This page records a search among 13 crystals that contain caesium for a band gap of 2.7 eV (tolerance 0.2 eV). Each candidate was calculated individually with HSE06 as implemented in VASP 6.6.1. The geometries were taken from an earlier relaxation performed with PBEsol.

Each candidate is listed below together with its known mean atomic mass.

| candidate | mean atomic mass (u) |
|---|---|
| Cs4SnPbCl12 (P4/mmm) | 71.3 |
| Cs2SnPbBr3Cl3 (Cmmm) | 93.8 |
| CsRbSnF6 (P3m1) | 50.1 |
| Cs3NaI4 (Pm-3m) | 116.2 |
| Cs2IrCl6 (Fm-3m) | 74.5 |
| Cs2SnBr4Cl2 (I4/mmm) | 86.1 |
| Cs2MnHF5 (I4mm) | 46.3 |
| Cs3CuO (P6_3/mmc) | 95.7 |
| CsRbSnI2Br4 (I-4m2) | 101.2 |
| CsMnAs (P4/nmm) | 87.6 |
| CsRbSnI6 (P4/nmm) | 122.1 |
| CsNaICl (P4/mmm) | 79.6 |
| CsYO2 (P6_3/mmc) | 63.5 |

Earlier results for crystals that contain caesium show that those with a higher mean atomic mass mostly have a smaller band gap. This tendency guides the choice of the next candidate.

1. For CsRbSnI2Br4, the first candidate, the calculated band gap is 1.6 eV.
2. To raise the result, a candidate with a lower mean atomic mass is needed. CsMnAs, at 87.6 u, gives 0.0 eV.
3. The result for CsMnAs does not follow the expected trend and moves away from the target. The mean atomic mass is therefore only a partial guide, and further candidates are considered. The next candidate is CsYO2, selected for its lower mean atomic mass of 63.5 u, since the previous value was too low. Its result is 4.3 eV.
4. Linear estimate from the last two results: a mean atomic mass of about 72.5 u. The closest remaining candidate is Cs4SnPbCl12, at 71.3 u. It gives 2.8 eV.

This crystal meets the target within the tolerance and is the one sought.